### Finding a target formation energy among crystals that contain tantalum

The task: find, among 13 crystals that contain tantalum, a crystal whose formation energy equals -2.353 eV/atom to within 0.100 eV/atom. SevenNet-0 calculations in SevenNet handle one candidate at a time. Earlier calculations supply the mean nearest-neighbour distance for all candidates. We list them in the table below.

```
candidate           mean nearest-neighbour distance (Å)
TaAl12 (Im-3)                                      2.77
K2TaNbO6 (R3m)                                     2.11
TaInS2 (P-6m2)                                     2.59
TaNbN2 (Pc)                                        2.23
TaMnMoP3 (R3)                                      2.39
HfTaPb2O6 (P4/mmm)                                 2.22
TaAlSi2O8 (I-4m2)                                  1.69
Ta3Sn (P6_3/mmc)                                   2.88
Sr2ScTaO6 (Amm2)                                   2.13
TaNbAsP (Imm2)                                     2.56
Ta2Ru9W (P4/mmm)                                   2.71
BaNaTa2O6 (P4/mmm)                                 2.20
K2Li8TaNbO10 (P1)                                  2.02
```

Earlier results for crystals that contain tantalum show that those with a larger mean nearest-neighbour distance mostly have a higher formation energy. We use this to guide the choice.

We start with TaAl12, which gives -0.106 eV/atom.

Too high, so we turn to a smaller mean nearest-neighbour distance and pick K2TaNbO6 (2.11 Å). The result is -2.588 eV/atom.

A straight line through the last two results places the target at a mean nearest-neighbour distance of about 2.17 Å. Among the remaining candidates, BaNaTa2O6 comes nearest, with 2.20 Å, and gives -2.801 eV/atom.

This result for BaNaTa2O6 departs from the target despite its mean nearest-neighbour distance, so the rule of thumb has limits. The search goes on. We need a larger mean nearest-neighbour distance and take TaMnMoP3, with 2.39 Å. It returns -0.644 eV/atom.

Fitting a straight line to the last two results places the target at a mean nearest-neighbour distance of about 2.24 Å. TaNbN2, at 2.23 Å, is the closest of those left, and its result is -0.985 eV/atom.

We need a smaller mean nearest-neighbour distance and take HfTaPb2O6, with 2.22 Å. It returns -2.333 eV/atom.

The result satisfies the target -2.353 eV/atom, so the search ends here. It takes six runs.